The task: find among 11 crystals of space group I-42m one whose effective electron mass is 0.309 mₑ, within 0.030 mₑ. I worked through the candidates one at a time with PBE in the unnamed plane-wave code.

For each candidate, the band gap is known from earlier calculations. Here are the values.

| candidate | band gap (eV) |
|---|---|
| CaBe3O4 | 4.9 |
| GaCd2CuS4 | 0.5 |
| Zr3HfS8 | 1.0 |
| Hf3TiO8 | 3.4 |
| Be3HgO4 | 1.6 |
| HfTi3S8 | 0.3 |
| SrSn2PbO6 | 1.4 |
| ZrHf3O8 | 4.5 |
| Hf3SnO8 | 3.6 |
| Zr3HfSe8 | 0.6 |
| Zr3HfO8 | 4.2 |

For crystals of space group I-42m, earlier results show a clear tendency: a larger band gap mostly comes with a larger effective electron mass. I let this guide the choice.

The search opens with ZrHf3O8, whose effective electron mass turns out to be 0.884 mₑ.

The result is above the target, so I picked Hf3TiO8, whose band gap is smaller at 3.4 eV. It gives 3.007 mₑ.

The rule of thumb failed for Hf3TiO8, whose result moved away from the target. So the band gap is only part of the picture, and I continued. Since the value is too high, I chose HfTi3S8, with a band gap of 0.3 eV, which is smaller. The result is 0.252 mₑ.

Drawing a straight line through the last two results, I expect the target near a band gap of 0.4 eV. The closest candidate left is GaCd2CuS4, at 0.5 eV, which gives 0.101 mₑ.

With GaCd2CuS4, the value went the wrong way despite the rule of thumb. Clearly the band gap is not the whole story, and the search continues. Since the value is too low, I chose Zr3HfS8, with a band gap of 1.0 eV, which is larger. The result is 0.281 mₑ.

That value is what I was looking for, so the search ends with this crystal.